**Screening crystals of space group I-4 for a target band gap**

This section follows a search through 8 crystals of space group I-4 for a band gap of 2.315 eV, with a tolerance of 0.100 eV, where each candidate was calculated in turn with PBE+D3 in CP2K 2026.2.

The following table gathers the volume per atom of the candidates, taken from earlier calculations.

| candidate | volume per atom (Å³) |
|---|---|
| ZnIn2S4 | 23.779 |
| ZnGa2S4 | 20.756 |
| AlPO4 | 14.883 |
| LiIn2AgSe4 | 26.874 |
| ZnIn2Te4 | 33.720 |
| BaSrAu4O8 | 15.222 |
| ZnAl2S4 | 20.504 |
| LiGa2AgTe4 | 30.120 |

Among crystals of space group I-4, a larger volume per atom has mostly gone along with a smaller band gap in earlier results, which served as a guide in this search.

The first calculation, for LiGa2AgTe4, gives a band gap of 1.010 eV. Being too low, the result leads to ZnIn2S4, a candidate with a smaller volume per atom of 23.779 Å³. Its calculation gives 1.518 eV. The value is too low, which points to a crystal with a smaller volume per atom, and ZnGa2S4, whose volume per atom is 20.756 Å³, yields 2.303 eV. The value is close enough to 2.315 eV to identify this crystal as the one sought, after three runs.